# Finding the strain along [001] under uniaxial stress that gives Nb2AsP3 (Cm) a target volume per atom

At which strain along [001] under uniaxial stress does the volume per atom of Nb2AsP3 (Cm) reach 16.36 Å³, within 0.01 Å³? We answer this with MACE-MPA-0 calculations in MACE. The available settings are -2.25, -1.5, -0.75 and 0 %, and no others can be used for a run.

We begin with 0 %, which gives 16.44 Å³.

The value so far is too high. Since stretching a crystal usually gives it more volume, the next run uses −1.5 %, which gives 16.36 Å³. With this, we are within the tolerance of the target, and no further runs are needed.